**How the strain along [010] under uniaxial stress sets the mean nearest-neighbour distance of GaAlP2 (Cm)**

To find the strain along [010] under uniaxial stress for which the mean nearest-neighbour distance of GaAlP2 (Cm) equals 2.3628 Å within 0.0003 Å, we run a series of PBEsol+D3 calculations in SIESTA. Runs can be carried out at -1.2, 0, +1.2 and +2.4 % but not in between or beyond these settings.

The first run, at 0 %, gives 2.3603 Å. So far the value is too low. Since stretching a crystal usually moves its atoms apart, the next run moves to the side that this points to, with +2.4 %, and gives 2.3630 Å. This is close enough to the target of 2.3628 Å, within the tolerance, and the search ends after two runs.